**Screening of crystals that contain germanium for a wanted Debye temperature**

Which of 11 crystals that contain germanium has a Debye temperature of 360.6 K, within 9.0 K, is determined with SevenNet-l3i5 in SevenNet, the Debye temperature being calculated for one candidate at a time.

The candidates are listed below together with their volume per atom, taken from earlier calculations.

```
candidate,volume per atom (Å³)
Si5Ge6Pb (Cm),23.446
Ta4Si7Ge (Imm2),14.700
MgGeAs2 (Pna2_1),25.629
TiSiGeSnO8 (Imm2),10.209
Co3IrSi3Ge (R3),11.999
La2SiGeO7 (Cm),15.588
Si3Ge11Sn2 (Pm),24.503
GeCO4 (I-4),11.446
NiPt3Si3Ge (Pm),14.979
SiGeSnO6 (P1),15.150
Ni2SiGe (P2_1/m),12.860
```

It is known from earlier results for crystals that contain germanium that the Debye temperature is mostly lower when the volume per atom is larger. The search is directed accordingly. The search starts with NiPt3Si3Ge, giving 238.1 K. Too low a value is obtained, so the search moves to a smaller volume per atom. For GeCO4, with 11.446 Å³, the result is 470.1 K. The last two results, joined by a straight line, suggest a volume per atom of about 13.114 Å³. Among those left, Ni2SiGe (12.860 Å³) is closest, and it gives 365.4 K. The target value of 360.6 K is reached with this crystal, after three runs in total.